# Search over biaxial strain in the (001) plane for a given strain normal to the plane of MgZn2O3 (Cm)

Which biaxial strain in the (001) plane brings the strain normal to the plane of MgZn2O3 (Cm) to 1.9 %, within 0.2 %? Calculations with PET-OMat-S, done in UPET, settle this. The choice of setting is limited to -2, -1, +1 and +2 %.

Start at -1 %. The run gives 0.9 %. Result so far: too low. From physics, a crystal that is stretched in a plane usually gets thinner across it. The search therefore continues with -2 %, which gives 1.9 %. This matches 1.9 % within the tolerance. The search stops after two runs.